## Matching a target band gap among crystals of space group R-3

The task is to find, among 11 crystals of space group R-3, one with a band gap of 5.484 eV ± 0.200 eV. Candidates are calculated one by one with HSE06 in VASP. The structures were relaxed with r2SCAN before these calculations.

The mean atomic mass of each candidate is listed below. These values are already known.

| candidate | mean atomic mass (u) |
|---|---|
| Mn3WO6 | 44.46 |
| KAlC2O6 | 18.61 |
| RbAlC2O6 | 23.25 |
| La2YAlO6 | 48.97 |
| LiSbO3 | 35.34 |
| CsAlC2O6 | 27.99 |
| Na2TaNbO6 | 41.58 |
| La2TiZnO6 | 48.71 |
| NaSbO3 | 38.55 |
| TiFeO3 | 30.34 |
| Al3GaO6 | 24.67 |

For crystals of space group R-3, earlier results link mean atomic mass and band gap. A higher mean atomic mass usually comes with a smaller band gap. The next candidate is chosen on this basis.

First comes Al3GaO6, with a band gap of 6.803 eV.

The result lies above the target. Next is TiFeO3, with a higher mean atomic mass of 30.34 u. It gives 1.902 eV.

By a straight line through the last two results, the target lies near a mean atomic mass of 26.20 u. CsAlC2O6 comes closest among the rest (27.99 u) and gives 6.487 eV.

Nothing was found in three runs. By the search rule and the results so far, the mean atomic mass of the wanted crystal lies between 27.99 u and 30.34 u. No candidate left to try falls there. The closest was CsAlC2O6's, 6.487 eV.